# Finding a given mean nearest-neighbour distance among crystals that contain tin

Search among 11 crystals that contain tin for a mean nearest-neighbour distance of 2.682 Å (tolerance 0.010 Å). Each candidate run separately, PBE+D3(BJ) in GPAW. Known mean atomic mass for all candidates:

```
candidate    structure  mean atomic mass (u)
CdSnAs2            R3m                  95.2
TaSn2Se6         P-3m1                  99.1
WSnTeS3          P-6m2                  87.7
Mo3SnSe3S5        P3m1                  67.0
TiSn2S6          P-3m1                  53.1
TiSn2Se6         P-3m1                  84.3
W3SnSe3S5         P3m1                  89.0
NbSn2Te3Se3       P3m1                 105.6
SnCl4             P2/c                  52.1
TiSn2Te6         P-3m1                 116.8
Sn4Se5S3            Pm                  80.5
```

Previous results for crystals that contain tin: higher mean atomic mass, mostly larger mean nearest-neighbour distance. Used to order the candidates. SnCl4 first. Result 2.412 Å. Below target, so higher mean atomic mass next: CdSnAs2, mean atomic mass 95.2 u, gives 2.608 Å. Linear estimate: mean atomic mass about 111.5 u. Closest remaining candidate TiSn2Te6 (116.8 u): 2.896 Å. Estimate by straight line: mean atomic mass ≈ 100.8 u. Next TaSn2Se6 (99.1 u): 2.676 Å. TaSn2Se6 reaches 2.676 Å, which meets the target. Four runs in total.